This workflow looks for the pressure that brings the density of ZrHfO4 (R-3m) to 8.584 g/cm³, with a tolerance of 0.010 g/cm³. The calculations use PET-OMat-S in UPET. No run can be made at settings other than 0, 2, 4, 6 and 8 GPa.

The search starts at 0 GPa, where the result is 8.382 g/cm³.

The next setting follows from the fact that pressure raises the density. Since the value so far is too low, the run is made at 2 GPa, and the result is 8.452 g/cm³.

From the last two runs, a linear estimate puts the target at about 5.8 GPa. The run is made at 6 GPa, the nearest available setting, and gives 8.583 g/cm³.

This result is within the tolerance, so the search ends here.